Here the task is to find, among 13 crystals that contain indium, a crystal whose formation energy is −1.20 eV/atom, with a tolerance of 0.05 eV/atom. Each candidate is calculated separately with PBEsol, running Quantum ESPRESSO.

For each candidate the volume per atom is already available from earlier calculations. I list them here.

```
candidate,volume per atom (Å³)
Al2InSbAs2 (I-4m2),26.590
AlInSbAs3 (Imm2),28.007
Ga2In5SbAs6 (R3m),27.491
YScInN3 (C2/m),12.726
AlIn2Sb3 (I-4m2),32.584
InCdSbSe (R3m),31.397
AlGaInBiSb4 (I-4),33.543
InAuO (P4/mmm),17.100
GaInP2 (P3m1),22.651
GaInCu2Se4 (I-4),22.668
NbIn2SbO8 (P2),12.053
La6In2CN (Fm-3m),26.918
In3Ni2 (P-3m1),17.275
```

Earlier results for crystals that contain indium show that those with a larger volume per atom mostly have a higher formation energy. I use this to guide my choice.

1. My first choice is AlGaInBiSb4, with a result of 0.06 eV/atom.
2. Since the value lies above the target, I choose a crystal with a smaller volume per atom. This is In3Ni2 (17.275 Å³), which gives −0.20 eV/atom.
3. Too high, then. I move to NbIn2SbO8, whose volume per atom is smaller at 12.053 Å³, and get −1.95 eV/atom.
4. From a linear estimate based on the last two results, the target should lie near a volume per atom of 14.291 Å³. The closest remaining candidate is YScInN3 (12.726 Å³). It gives −1.22 eV/atom.

This is near enough to −1.20 eV/atom, and I take this crystal as the one sought.